For 11 crystals of space group P4/mmm, the aim is to find one with a Debye temperature of 496 K (tolerance 10 K). The Debye temperature was obtained one candidate at a time, using AM05 in VASP.

For each candidate, mean nearest-neighbour distance is already known from earlier calculations and is listed here:

| candidate | mean nearest-neighbour distance (Å) |
|---|---|
| Al2NiRu | 2.53 |
| In2Pd | 2.80 |
| AlRu2Ge | 2.58 |
| Sr2TiPbO6 | 2.15 |
| SrMgS2 | 2.84 |
| In2Ir | 2.78 |
| Li2MgHg | 2.96 |
| SrMgTe2 | 3.17 |
| HfNbC2 | 2.25 |
| SrMgO2 | 2.40 |
| ScH2F | 1.96 |

For crystals of space group P4/mmm, earlier results show that a larger mean nearest-neighbour distance mostly goes with a lower Debye temperature. This was used to guide the choice.

1. For SrMgS2, taken as the first candidate, 402 K is obtained.
2. To bring the result up, Al2NiRu was tried, having a smaller mean nearest-neighbour distance of 2.53 Å. It gives 564 K.
3. A straight line through the last two results puts the target at a mean nearest-neighbour distance of about 2.66 Å. Of the remaining candidates, AlRu2Ge comes nearest (2.58 Å), and it gives 492 K.

This crystal meets the tolerance and is the one that was looked for.